The question here is at which biaxial strain in the (001) plane the in-plane stress of NbW2Mo2 (Fmm2) reaches -6.89 GPa, within 0.60 GPa. We answer it with PBE calculations in CP2K 2026.2. The list of possible settings is short: -1.5, -0.75, +0.75 and +1.5 %. Nothing outside that list can be run.

First we try +1.5 %. The result is 5.84 GPa. Here the physics tells us where to go: more stretching needs more tensile stress. Our value is too high, so we step to -0.75 % and get -3.27 GPa.

The linear estimate from the last two runs is about -1.64 %. We take -1.5 %, the nearest setting we have, which gives -6.84 GPa. That falls within the tolerance, so we are done.